Change in volume per atom across yttrium-doped crystals: search for a target value

Sought here is a crystal among 10 yttrium-doped crystals with a change in volume per atom of 3.87 %, within 0.10 %. Values come from PET-OMat-S in UPET, one candidate at a time.

Each candidate's distance to the site's neighbours, known from earlier calculations, is shown in the table.

```
candidate,crystal structure,defect,mean distance to neighbours (Å)
LaCeRu4,F-43m,"Y-doped, cell of 24 atoms",3.1834
Hf3N2O3,Cmcm,"Y-doped, cell of 32 atoms",2.2616
KCuH3,I4/mcm,"Y-doped, cell of 40 atoms",2.4295
ThTc2Si2,I4/mmm,"Y-doped, +1.6% biaxial strain in the (001) plane, cell of 25 atoms",3.2923
ScN,rock salt,"Y-doped, cell of 54 atoms",2.3318
LuMnCoSi2,I-4m2,"Y-doped, cell of 25 atoms",3.0764
Mg2Zn3O5,R-3m,"Y-doped, cell of 40 atoms",2.2297
ScGaN2,R-3m,"Y-doped, cell of 28 atoms",2.3169
Zr4HfO10,I4/m,"Y-doped, cell of 60 atoms",2.3131
LaAu,Cmcm,"Y-doped, cell of 24 atoms",3.1354
```

The choice is guided by earlier results for yttrium-doped crystals: where the distance to the site's neighbours is larger, the change in volume per atom is mostly smaller. First up: Y-doped Zr4HfO10, with a change in volume per atom of 1.22 %. Below target, so the search moves to a smaller distance to the site's neighbours: Y-doped Mg2Zn3O5 at 2.2297 Å gives 3.83 %. With a result matching 3.87 %, this crystal is the one looked for. It took two runs.